Goal: the biaxial strain in the (0001) plane where VBO3 (R-3c)'s in-plane stress comes to -3.11 GPa, within 0.40 GPa. Calculations are done with PBE in Quantum ESPRESSO. We can run the calculation at -1, -0.5, +0.5 and +1 % only.

We begin at +1 % and get 3.94 GPa. At this point the value is too high. The next setting follows from a known fact: more stretching needs more tensile stress. So we take -0.5 %. This gives -2.00 GPa. From the last two runs, a straight line puts the target at about -0.78 %. The nearest setting is -1 %. There we get -4.06 GPa. The target -3.11 GPa lies between the results for -1 % and -0.5 %. Neither result is within the tolerance. The closest is -1 %, with -4.06 GPa. A straight line between the two results reaches the target at about -0.77 %.